A search among crystals that contain boron for a given volume per atom

We look among 12 crystals that contain boron for one with a volume per atom of 16.9 Å³, within 0.5 Å³. The volume per atom is calculated for one candidate at a time, with MS2 in GPAW. The table lists the mean atomic mass of each candidate, which is already known.

```json
[
  {"candidate": "BP", "structure": "NiAs type", "mean atomic mass (u)": 20.89},
  {"candidate": "BN", "structure": "rock salt", "mean atomic mass (u)": 12.41},
  {"candidate": "GaB3Sb2P2", "structure": "Cmm2", "mean atomic mass (u)": 50.95},
  {"candidate": "AlGaB2N4", "structure": "Amm2", "mean atomic mass (u)": 21.79},
  {"candidate": "GaB3Sb4", "structure": "P-43m", "mean atomic mass (u)": 73.65},
  {"candidate": "BaB6", "structure": "Pm-3m", "mean atomic mass (u)": 28.88},
  {"candidate": "BAs", "structure": "zinc blende", "mean atomic mass (u)": 42.87},
  {"candidate": "GaBN2", "structure": "R3m", "mean atomic mass (u)": 27.14},
  {"candidate": "HfB2", "structure": "P6/mmm", "mean atomic mass (u)": 66.70},
  {"candidate": "AlBN2", "structure": "P-4m2", "mean atomic mass (u)": 16.45},
  {"candidate": "GaIn2BP4", "structure": "P-4m2", "mean atomic mass (u)": 54.26},
  {"candidate": "GaBN2", "structure": "P3m1", "mean atomic mass (u)": 27.14}
]
```

For crystals that contain boron, mean atomic mass and volume per atom mostly rise together in earlier results. A higher mean atomic mass therefore suggests a larger volume per atom. The search begins with AlGaB2N4, which gives 8.3 Å³. Since this is too low, a crystal with a higher mean atomic mass is taken next: GaIn2BP4, with a mean atomic mass of 54.26 u, which gives 20.4 Å³. A straight line through the last two results puts the target at a mean atomic mass of about 44.87 u. Of the remaining candidates, BAs comes nearest, at 42.87 u. It gives 13.6 Å³. By a straight line through the last two points, the target lies near a mean atomic mass of 48.40 u. We take GaB3Sb2P2, with 50.95 u, and obtain 16.7 Å³. This is the crystal sought. In total, four runs were made.